### Screening crystals of four elements for a given formation energy

Among 14 crystals of four elements, I looked for one with a formation energy of -2.2811 eV/atom (within 0.1000 eV/atom), calculating candidates one by one with r2SCAN+rVV10 in the unnamed plane-wave code.

The table below gives the volume per atom of the candidates, taken from earlier calculations.

```
candidate   structure  volume per atom (Å³)
Cd4Te2SeS      P4/mmm                 24.59
Sr2NbBiO6        Amm2                 22.42
InPd4Sn2Sb     I4/mmm                 20.35
LaSc2GaO6          R3                 11.91
Sr2TiFeO6      P4/mmm                 11.46
Ba2TaRuO6       Fm-3m                 13.20
ScInGe2S5        P3m1                 21.96
SrLuFe2O5      P4/mmm                 11.87
Li4GeCO6           C2                  9.59
AgPbBrO        P4/nmm                 26.42
Zr2SiGeO8         I-4                 10.11
Sc4Te2SeS3         Cm                 24.27
Sr3ZnFe2O6     P4/mmm                 13.52
La2ScFeO6         R-3                 12.61
```

For crystals of four elements, previous results indicate that the volume per atom and the formation energy tend to rise together: where the volume per atom is larger, the formation energy is mostly higher as well. This informs the order of candidates. The first candidate is Ba2TaRuO6, with a calculated formation energy of -2.8194 eV/atom. Too low, so InPd4Sn2Sb was next, as its volume per atom of 20.35 Å³ is larger. The result was -0.2468 eV/atom. A linear estimate from the last two points places the target near a volume per atom of 14.70 Å³. The closest remaining candidate is Sr3ZnFe2O6, at 13.52 Å³, which yielded -2.2501 eV/atom. This crystal is accordingly the one that was being looked for, and no further candidates need to be examined.